We search 14 crystals of space group I4/mmm for a minimum optical phonon frequency of 80 cm⁻¹ within 7 cm⁻¹, computing one candidate at a time with PBEsol in VASP.

Previous calculations supply the bulk modulus of all candidates, listed below.

<table>
<tr><th>candidate</th><th>bulk modulus (GPa)</th></tr>
<tr><td>Hf2TaC3</td><td>285.10</td></tr>
<tr><td>ZrTi2CN2</td><td>265.56</td></tr>
<tr><td>SnPb2SeS2</td><td>57.87</td></tr>
<tr><td>YC2</td><td>123.52</td></tr>
<tr><td>Sr2Bi</td><td>27.27</td></tr>
<tr><td>TiGa3</td><td>113.76</td></tr>
<tr><td>ZnCd2N2</td><td>110.58</td></tr>
<tr><td>Al4CuMo</td><td>111.04</td></tr>
<tr><td>NiIr2Si6</td><td>185.40</td></tr>
<tr><td>Al4Cu</td><td>96.66</td></tr>
<tr><td>BaAl4</td><td>55.70</td></tr>
<tr><td>Ti2Cd</td><td>103.84</td></tr>
<tr><td>PtRhRu2</td><td>322.18</td></tr>
<tr><td>CaNi2Si2</td><td>115.23</td></tr>
</table>

Among crystals of space group I4/mmm, those with a higher bulk modulus mostly have a higher minimum optical phonon frequency in earlier results, and this guides our choice.

1. Hf2TaC3 comes first, with a minimum optical phonon frequency of 140 cm⁻¹.
2. The value is too high. Next is NiIr2Si6, whose bulk modulus of 185.40 GPa is lower, and the result is 94 cm⁻¹.
3. A linear estimate from the last two results points to a bulk modulus near 155.06 GPa. The closest remaining candidate is YC2 (123.52 GPa), which yields 340 cm⁻¹.
4. Contrary to the rule, YC2 moves away from the target. So the bulk modulus is only part of the picture, and the search goes on. To bring the value down, you take Sr2Bi, with a lower bulk modulus (27.27 GPa), and obtain 47 cm⁻¹.
5. Joining the last two results by a straight line, you expect the target at a bulk modulus of about 38.11 GPa. You pick BaAl4, at 55.70 GPa, and get 78 cm⁻¹.

The value is close enough to 80 cm⁻¹, so this crystal is the answer.